## Finding a crystal with a target longitudinal speed of sound among crystals of space group R3m

We want to find, among 16 crystals of space group R3m, one with a longitudinal speed of sound of 6.81 km/s (within 0.10 km/s). Each candidate is calculated in turn using SevenNet-l3i5 in SevenNet. Earlier calculations give the volume per atom for every candidate, listed below.

```
candidate    volume per atom (Å³)
ZrNbSiC                    15.141
TiTa3NbC5                  11.085
Zr2Hf3NO4                  12.277
In4AsP2N                   24.237
VMoC                       11.919
AlInCu3O6                  11.699
TaNb2Co7Mo3                13.196
MgGaInS4                   22.115
Zr2Hf3B4N                  13.845
Ga7As5N2                   20.027
Nb2Co7WMo3                 13.074
Hf4TiCN4                   11.495
Zn3Ga2O6                   11.566
YTaCu8Ag2                  14.334
SiC                        10.497
Ga2In2Sb3P                 30.526
```

Earlier results show that, for crystals of space group R3m, those with a larger volume per atom mostly have a lower longitudinal speed of sound. The choice of candidates follows this.

The first candidate, Ga2In2Sb3P, gives 3.41 km/s. Since the result is too low, I moved to a crystal with a smaller volume per atom, namely Ga7As5N2 (20.027 Å³), which gives 4.30 km/s. This is too low. Going to a smaller volume per atom leads to TiTa3NbC5, at 11.085 Å³, which gives 6.76 km/s. With this result the crystal counts as a match for 6.81 km/s, and no further candidates need to be checked.